**Finding the strain along the line at right angles to a shortest lattice vector under uniaxial stress at which MoSe2 (single layer) reaches a target electron affinity**

The aim was to find the strain along the line at right angles to a shortest lattice vector under uniaxial stress that brings the electron affinity of MoSe2 (single layer) to 3.765 eV, within a tolerance of 0.003 eV, on the basis of LDA calculations carried out in CP2K 2026.2. Runs can be carried out only at -1.2, 0, +1.2 and +2.4 %, with no intermediate settings.

We began at -1.2 %, which yields 3.757 eV.

With the first run placed at one end of the range of settings and its result too low, all remaining candidates lie on a single side. Among them, 0 % comes next, and it gives 3.764 eV. After two runs, the setting 0 % yields 3.764 eV, which satisfies the target of 3.765 eV.